Calculations with PBE in CP2K 2026.2 determine the biaxial strain in its plane at which NbMoSe4 (single layer) has a density of states near the Fermi level of 0.721 states/eV per atom, to within 0.006 states/eV per atom. The available settings are limited to -1.6, -0.8, 0, +0.8 and +1.6 %.

The search begins at 0 %, with a result of 0.648 states/eV per atom. The result falls short of the target, but one point does not fix the direction. Second run at +1.6 %: 0.598 states/eV per atom. The last two runs, joined by a straight line, put the target near -2.34 %. The run at -1.6 %, the closest setting available, gives 0.718 states/eV per atom. The target is 0.721 states/eV per atom, and this result is within tolerance. The search ends after three runs.